Using optB86b-vdW in VASP 6.6.1, we look for the number of layers that brings the ionisation energy of HfS2 (CdI2 type) to 6.472 eV, with a tolerance of 0.004 eV. The atomic positions and cell shapes were relaxed in advance, using PBE+D3(BJ). The available settings are limited to 1, 2, 3 and 5 layers.

The first run, at 2 layers, gives 6.454 eV. Since the value is too low and one run shows no direction, we add a run at 3 layers. It comes out at 6.448 eV. That moved away from the target. The next run is on the other side, at 1 layer, and gives 6.471 eV. That is within the tolerance, so the search ends here.